Goal: find, among 8 crystals that contain cadmium, one with a Debye temperature of 240.07 K (±4.00 K). Each candidate is calculated in turn with LDA in CP2K.

Here are the candidates with their mean nearest-neighbour distance, taken from earlier calculations:

```
candidate          structure  mean nearest-neighbour distance (Å)
Cd2Ge           antifluorite                                2.782
CdHgS2                 P-4m2                                2.515
CaCdHg6S8              P-42m                                2.530
ZnCdSeS                 Pmm2                                2.401
RbCdBr3     cubic perovskite                                2.925
Cs2CdSeSO6               R3m                                1.958
Cd4HgTe5                 R3m                                2.794
CdBiO3                    R3                                2.177
```

Earlier results for crystals that contain cadmium show that a larger mean nearest-neighbour distance mostly goes with a lower Debye temperature, which guides the choice here. The first candidate is CdHgS2, with a Debye temperature of 188.34 K. As the value fell short of the target, CdBiO3, whose mean nearest-neighbour distance is smaller at 2.177 Å, was calculated next and gave 284.36 K. Joining the last two results by a straight line, the target falls at a mean nearest-neighbour distance of about 2.333 Å. Next is ZnCdSeS, at 2.401 Å: 251.80 K. Short answer: no hit. If the results so far and the search rule hold, the wanted crystal should have its mean nearest-neighbour distance between 2.401 Å and 2.515 Å, and the untried candidates all lie outside that range. Closest result: ZnCdSeS with 251.80 K.